The question here is which share of Cr replaced by Al brings the Debye temperature of Cr2CdS4 (spinel) to 382.8 K, within 2.0 K. We answer it with PBE calculations in the unnamed code. Results can be obtained for 0, 25, 50, 75 and 100 % and nothing in between.

At 50 %, the first calculation comes out at 366.2 K. Since the result falls short and one run says nothing about the direction, we try 75 %, which gives 375.0 K. Drawing a straight line through the last two results puts the target near 97 %. We take 100 %, the closest setting on offer, and get 381.5 K. This is close enough to the target of 382.8 K, and the search stops.